I want to find, among 12 crystals that contain magnesium, one with a band gap of 1.18 eV, within 0.10 eV. I compute the candidates one after another with PBE in Quantum ESPRESSO 7.5. The table below lists the formation energy of each candidate, taken from earlier calculations.

| candidate | formation energy (eV/atom) |
|---|---|
| MgHfZn3O6 (R3m) | -2.1409 |
| MgSiN2 (Pna2_1) | -1.1741 |
| MgHf2B6 (R-3m) | -0.6596 |
| MgZnO2 (C2/c) | -1.9856 |
| MgTi2O5 (Cmc2_1) | -2.9746 |
| MgPdPt2N3F3 (Pm) | -0.4765 |
| Mg2Sn (antifluorite) | -0.1916 |
| CaMgCuS3 (P-62c) | -1.0300 |
| Mg5TeSe2S2 (I-4m2) | -1.2262 |
| Mg2Cd2Te3Se (Amm2) | -0.7151 |
| MgSnSb2 (R3m) | -0.1015 |
| MgZn3O4 (Pmn2_1) | -1.7214 |

In earlier results for crystals that contain magnesium, the ones with a higher formation energy have mostly shown a smaller band gap. This guides which candidate I try next. I start with MgPdPt2N3F3. Its band gap comes out as 0.00 eV. Since the result falls short of the target, I choose MgSiN2, with a lower formation energy of -1.1741 eV/atom. It yields 4.01 eV. A straight line through the last two results puts the target at a formation energy of about -0.6818 eV/atom. Among the remaining candidates, MgHf2B6 comes nearest (-0.6596 eV/atom). It gives 0.00 eV. I estimate with a straight line through the last two results that the target lies at a formation energy of about -0.8110 eV/atom. The nearest remaining candidate, Mg2Cd2Te3Se (-0.7151 eV/atom), gives 1.12 eV. That matches the target of 1.18 eV within the tolerance, and I stop after four runs.